Which share of Ga replaced by Al gives Ga2O3 (C2/m) a lattice parameter b of 2.999 Å? A deviation of up to 0.003 Å is accepted. The lattice parameter b is calculated with PBEsol in Quantum ESPRESSO 7.5. Runs are possible only at 0, 25, 50, 75 and 100 %.

A first calculation at 0 % gives 3.050 Å.

The result is too high, and the first run sat at the edge of the range. So only one direction is left. Running 50 % gives 3.000 Å.

This meets the target, 2.999 Å, within the tolerance. The search took two runs.